At which biaxial strain in the (0001) plane does the mean nearest-neighbour distance of AlN (wurtzite) reach 1.9127 Å, within 0.0010 Å? Calculations with PBEsol in GPAW can answer this. Runs were possible at a fixed set of settings only. These were 0, +1.5, +3 and +4.5 %.

The search begins at 0 %, with a result of 1.8960 Å.

The search tries +1.5 % next and gets 1.9124 Å. The reason for this choice is simple. The value was too low, and stretching a crystal usually moves its atoms apart.

The target is reached, and the search ends after two runs.